# Determination of the share of Cl replaced by I at which Ca6As2Br3Cl3 (P-4m2) attains a target volume per atom

The aim is to find the share of Cl replaced by I at which the volume per atom of Ca6As2Br3Cl3 (P-4m2) equals 30.30 Å³ to within 0.20 Å³. Calculations were performed with PBEsol in VASP. The computed settings are restricted to 0, 33.3, 66.7 and 100 %.

A first run was made at 33.3 %. It gives 28.76 Å³. The result lies below the target. A second run at 100 %, needed to establish the direction, gives 31.01 Å³. A straight line through the last two runs reaches the target at about 79 %. The nearest available setting is 66.7 %, which gives 29.89 Å³. Neither 66.7 % nor 100 %, which are neighbouring settings, gives a result within the tolerance of the target, although the target of 30.30 Å³ lies between their results. The closer of the two is 66.7 %, at 29.89 Å³. The target would be reached at about 79 % on a straight line between them.